**Searching crystals of space group P6_3mc for a target electronic permittivity**

Which of 10 crystals of space group P6_3mc has an electronic permittivity of 14.58, within 0.40? We calculated the electronic permittivity with PBE+D3(BJ) in VASP 6.6.1, one candidate at a time. The candidates and their minimum direct gap, taken from earlier calculations, are given below.

```
candidate  minimum direct gap (eV)
WTeS                           1.5
WTeSe                          1.4
HfS2                           1.9
CaI2                           4.1
SnO2                           1.6
Al2SeS                         2.4
YTeCl                          2.0
MoTeS                          1.3
LaTeCl                         2.4
CdI2                           2.3
```

Earlier results for crystals of space group P6_3mc show that those with a larger minimum direct gap mostly have a lower electronic permittivity. We used this to guide the choice.

We began with CdI2, which gives 5.45.

The result falls short of the target. MoTeS, with its smaller minimum direct gap of 1.3 eV, gives 16.46.

A linear estimate places the target near a minimum direct gap of 1.5 eV. The closest remaining candidate is WTeS, with 1.5 eV, which gives 14.83.

The result lies within the tolerance. This crystal is the one sought for a target of 14.58, found after three runs.